Adjusting the pressure to set the minimum direct gap of AlGaO3 (R-3)

The aim here is to find the pressure at which AlGaO3 (R-3) has a minimum direct gap of 3.890 eV, to within 0.030 eV, using PBE in ABINIT. Runs can be carried out at 0, 4, 8 and 12 GPa but not in between or beyond these settings.

The first run, at 8 GPa, gives 4.254 eV.

The value is above the target. One run alone cannot tell us the direction, so we try 4 GPa next and obtain 4.074 eV.

A linear estimate through the two most recent results points to about -0.1 GPa. At 0 GPa, the nearest setting available, we get 3.883 eV.

With the result inside the tolerance around the target of 3.890 eV, the search is complete.